Elastic constant C33 across crystals of space group P3m1: looking for a match to the target

The goal here is to find, among 11 crystals of space group P3m1, one with an elastic constant C33 of 63.8 GPa, within 9.0 GPa. Candidates were calculated one after another with MACE-MPA-0 in MACE 0.3.16.

Previous calculations already provide the volume per atom for all candidates. They are collected in the table.

\begin{tabular}{lr}
\hline
candidate & volume per atom (Å³) \\
\hline
Si2GeC3 & 11.113 \\
AlGa3Sb3As & 28.366 \\
MgCd2GeO4 & 15.028 \\
NbRuCN & 11.054 \\
CoCu3Pt2 & 13.399 \\
Zn3HgTe2SeS & 27.474 \\
Zn6TeSe4S & 24.125 \\
BeHg2SeS2 & 23.273 \\
Hg4TeSe2S & 31.543 \\
Al6AsP2N3 & 15.475 \\
Mg2Mn4SeS5 & 23.474 \\
\hline
\end{tabular}

Within crystals of space group P3m1, the volume per atom and the elastic constant C33 have mostly moved in opposite directions in earlier results: a larger volume per atom, a lower elastic constant C33. That helps decide where to look. The first candidate is AlGa3Sb3As, whose elastic constant C33 comes out at 108.3 GPa. Too high, so we looked for a larger volume per atom. The choice is Hg4TeSe2S, whose volume per atom is 31.543 Å³, and the result is 65.2 GPa. So this is the crystal we were after, and no further candidates need checking.